**Matching a target substitution energy within a set of lead-doped crystals**

Suppose we need a crystal with a substitution energy of 1.5 eV, within 0.1 eV, and we have 12 lead-doped crystals to choose from. The substitution energy is calculated with PET-OMAD-S in UPET, one candidate at a time.

We can draw on earlier calculations here, since they give the distance to the site's neighbours of every candidate. The table that follows summarizes them.

| candidate | crystal structure | defect | mean distance to neighbours (Å) |
|---|---|---|---|
| Zr5Ga3O | P6_3/mcm | Pb-doped, cell of 36 atoms | 2.846 |
| Hf2SiAs3 | P-4m2 | Pb-doped, cell of 24 atoms | 2.785 |
| BaCuSi2P3 | P2_1/m | Pb-doped, cell of 28 atoms | 2.648 |
| La2Al6AgAu | P4mm | Pb-doped, cell of 30 atoms | 2.829 |
| LaZnAgAs2 | P3m1 | Pb-doped, cell of 30 atoms | 2.851 |
| LiScSn | half-Heusler | Pb-doped, cell of 24 atoms | 2.955 |
| Nb2AlC | P6_3/mmc | Pb-doped, cell of 32 atoms | 3.021 |
| Ag2SiTe3 | Cmc2_1 | Pb-doped, cell of 36 atoms | 3.147 |
| Al2In3SbAs4 | Cm | Pb-doped, cell of 30 atoms | 2.747 |
| GaIn3As2P2 | Cm | Pb-doped, cell of 32 atoms | 2.673 |
| NaAu2 | cubic Laves | Pb-doped, cell of 24 atoms | 3.286 |
| Al2Ga4P5N | C2 | Pb-doped, cell of 36 atoms | 2.363 |

To choose among the candidates, we rely on earlier results for lead-doped crystals. In those, a larger distance to the site's neighbours has mostly been accompanied by a lower substitution energy.

1. A first calculation for Pb-doped Zr5Ga3O gives 2.2 eV.
2. This is too high, so we next try a crystal with a larger distance to the site's neighbours: Pb-doped Ag2SiTe3, whose distance to the site's neighbours is 3.147 Å. It gives 0.2 eV.
3. From a linear estimate based on the last two results, the target lies at a distance to the site's neighbours of about 2.951 Å. Among those left, Pb-doped LiScSn is nearest (2.955 Å) and gives 1.2 eV.
4. A linear estimate from the last two results gives a distance to the site's neighbours of about 2.897 Å. The closest remaining candidate is Pb-doped LaZnAgAs2, at 2.851 Å. The result is 1.4 eV.

That is close enough to 1.5 eV, which makes this crystal the one we wanted. We needed four runs to find it.